We are looking among 12 films that contain strontium for one with a surface energy of 0.472 J/m², give or take 0.020 J/m². Each candidate is calculated separately with SevenNet-l3i5 in SevenNet 0.13.0.

We already have the mean nearest-neighbour distance for all candidates from earlier calculations. Here they are.

```json
[
  {"candidate": "Na5SrCaP3(100)", "crystal structure": "I-4m2", "film": "9.9 Å", "mean nearest-neighbour distance (Å)": 2.9406},
  {"candidate": "SrCu2Ge2(100)", "crystal structure": "I4/mmm", "film": "4.2 Å", "mean nearest-neighbour distance (Å)": 2.5683},
  {"candidate": "SrCoNiAs2(100)", "crystal structure": "I-4m2", "film": "8.1 Å", "mean nearest-neighbour distance (Å)": 2.4543},
  {"candidate": "Sr2TiSnO6(100)", "crystal structure": "P4/mbm", "film": "5.7 Å", "mean nearest-neighbour distance (Å)": 2.0330},
  {"candidate": "Sr2TiNbO6(100)", "crystal structure": "I4/m", "film": "8.5 Å", "mean nearest-neighbour distance (Å)": 2.0516},
  {"candidate": "Sr2ScVO6(100)", "crystal structure": "I4/m", "film": "11.1 Å", "mean nearest-neighbour distance (Å)": 2.0038},
  {"candidate": "SrMgO2(001)", "crystal structure": "Pnma", "film": "16.3 Å", "mean nearest-neighbour distance (Å)": 2.1418},
  {"candidate": "Sr2AgO4(001)", "crystal structure": "I4/mmm", "film": "12.5 Å", "mean nearest-neighbour distance (Å)": 2.1929},
  {"candidate": "SrCaGe(001)", "crystal structure": "Pnma", "film": "18.4 Å", "mean nearest-neighbour distance (Å)": 3.0951},
  {"candidate": "SrSnO3(001)", "crystal structure": "Pnma", "film": "5.8 Å", "mean nearest-neighbour distance (Å)": 2.0945},
  {"candidate": "Sr2TiO4(001)", "crystal structure": "I4/mmm", "film": "12.5 Å", "mean nearest-neighbour distance (Å)": 2.1456},
  {"candidate": "SrSnP(100)", "crystal structure": "P4/nmm", "film": "8.6 Å", "mean nearest-neighbour distance (Å)": 2.6401}
]
```

Among films that contain strontium, a larger mean nearest-neighbour distance has mostly gone with a lower surface energy in earlier results. That guides which candidate we try. For SrMgO2(001), the first candidate, the surface energy is 0.987 J/m². Above the target, so a larger mean nearest-neighbour distance is next: Na5SrCaP3(100) with 2.9406 Å. Result: 0.295 J/m². The linear estimate from the last two results is a mean nearest-neighbour distance of about 2.7363 Å. Of those left, SrSnP(100) is nearest at 2.6401 Å: 0.567 J/m². So here is where the search ends. Going by the results so far and the rule we searched with, the crystal we want should have a mean nearest-neighbour distance between 2.6401 Å and 2.9406 Å. None of the untried candidates falls in that window. The closest we got was SrSnP(100), at 0.567 J/m².